Choosing the biaxial strain in the (11-20) plane for a set Fermi velocity in YCd2 (P6/mmm)

At which biaxial strain in the (11-20) plane does the Fermi velocity of YCd2 (P6/mmm) reach 4.89 ×10⁵ m/s, within 0.02 ×10⁵ m/s? Calculations with PBE in GPAW answer this. Runs are possible only at 0, +1.5, +3 and +4.5 %.

The search starts at 0 %. The result is 5.31 ×10⁵ m/s. The first run used a setting at one end of the range. Its value was too high. Only settings on one side remain. The next run uses +3 %. It gives 5.03 ×10⁵ m/s. The linear estimate from the last two runs is about +4.5 %. The next run uses the nearest available setting, +4.5 %, and gives 4.88 ×10⁵ m/s. This is within the tolerance. The search ends.